Which of 14 crystals that contain gallium has a band gap of 1.31 eV, within 0.10 eV? We answer this by calculating candidates one by one with r2SCAN in GPAW. All structures were first relaxed with PBE and then used as they were. The mean atomic mass of each candidate is already known and is listed below.

| candidate | structure | mean atomic mass (u) |
|---|---|---|
| YGa2InO6 | R3 | 44 |
| GaAuGeSe4 | I-4 | 94 |
| CaLiGaF6 | P-31c | 26 |
| Zn3AlGa2In3O12 | Cm | 43 |
| Ga4SbAsP2 | Cm | 67 |
| AlGa4P5 | I-4 | 46 |
| Ga3Fe | P4_2/mnm | 66 |
| Ga2Fe3Mo3C2 | P-4m2 | 62 |
| AgGaS2 | I-42d | 60 |
| AlGaInSb3 | P3m1 | 96 |
| ZnAl2Ga2CdO8 | C2/m | 36 |
| Al2Ga5InN8 | Cm | 39 |
| GaAlP2 | Pmc2_1 | 40 |
| GaInAsN | P3m1 | 68 |

Earlier results for crystals that contain gallium show that those with a higher mean atomic mass mostly have a smaller band gap. This guides the choice of the next candidate. Starting with Ga4SbAsP2, we obtain 0.25 eV. Since the result is too low, we move to AgGaS2, whose mean atomic mass of 60 u is lower. Its result is 1.36 eV. The result agrees with 1.31 eV within the tolerance, so this is the crystal that was sought.